### Strain along [0001] under uniaxial stress and the minimum direct gap of Cu6Hg3As4S12 (R3)

The goal is the strain along [0001] under uniaxial stress at which Cu6Hg3As4S12 (R3) has a minimum direct gap of 0.325 eV, to within 0.005 eV. Runs use PBEsol in the unnamed code. Runs are only possible at the settings -1.5, 0, +1.5 and +3 %.

The first run, at 0 %, gives 0.356 eV. The value is too high. With a single point the direction is unclear, so we try -1.5 %, which gives 0.378 eV. A linear estimate from the last two points puts the target near +2.1 %. We run at +1.5 %, the closest setting, and get 0.324 eV. With this result inside the tolerance, the search is complete.